We search 11 crystals that contain beryllium for a volume per atom of 16.36 Å³, within 0.50 Å³, calculating one candidate at a time with PBE in VASP. What we know beforehand is the mean atomic mass of every candidate, listed here:

| candidate | structure | mean atomic mass (u) |
|---|---|---|
| Be2Se | P-4m2 | 32.3 |
| LiBeF3 | cubic perovskite | 14.6 |
| BeH3 | Cu3Au type | 3.0 |
| BeCd3S2 | I4/mmm | 68.4 |
| Mg2BeS3 | Cmc2_1 | 25.6 |
| Be3Te2 | Pm-3m | 56.4 |
| BeRh3 | Cu3Au type | 79.4 |
| V2Be | P6_3/mmc | 37.0 |
| BeTe | rock salt | 68.3 |
| Li2BeS2 | P3m1 | 17.4 |
| BeH2 | Cmme | 3.7 |

Among crystals that contain beryllium, a higher mean atomic mass has mostly gone together with a larger volume per atom in earlier results. This trend, which we apply only within crystals that contain beryllium, guides our choice.

Beginning with BeH2, we find a volume per atom of 10.51 Å³. The result is too low, so we pick Mg2BeS3, which has a higher mean atomic mass of 25.6 u. Its calculation gives 19.80 Å³. On a straight line through the last two points, the target corresponds to a mean atomic mass of about 17.5 u. We therefore take Li2BeS2, whose mean atomic mass of 17.4 u is the closest left, and obtain 16.40 Å³. The search is thus finished after three runs, since this crystal is the one we set out to find.